A screen of crystals that contain titanium by mean nearest-neighbour distance

The question is which of 9 crystals that contain titanium has a mean nearest-neighbour distance of 2.092 Å, within 0.020 Å. The mean nearest-neighbour distance is calculated with HSEsol+SOC in the unnamed plane-wave code, one candidate at a time. The search can draw on the mean atomic mass, which is known for every candidate:

| candidate | structure | mean atomic mass (u) |
|---|---|---|
| TiB | Cmcm | 29.34 |
| TiPtSiGe | Pmn2_1 | 85.92 |
| TiMoCN | P4mm | 42.46 |
| Ti2W | Cmcm | 93.19 |
| TiNb2GeC4 | P3m1 | 44.29 |
| TiVCN | P4mm | 31.21 |
| Ti2V | Cmcm | 48.89 |
| Ti2Nb | Cmcm | 62.88 |
| TiTaNb2C4 | P3m1 | 57.83 |

Among crystals that contain titanium, a higher mean atomic mass mostly goes with a larger mean nearest-neighbour distance, according to earlier results. The search uses this trend to pick the next candidate.

The first candidate is Ti2W, with a mean nearest-neighbour distance of 2.577 Å. The value is too high, which points to a lower mean atomic mass. The next candidate, TiTaNb2C4 at 57.83 u, gives 2.087 Å. This crystal is the one sought, which ends the search after two runs.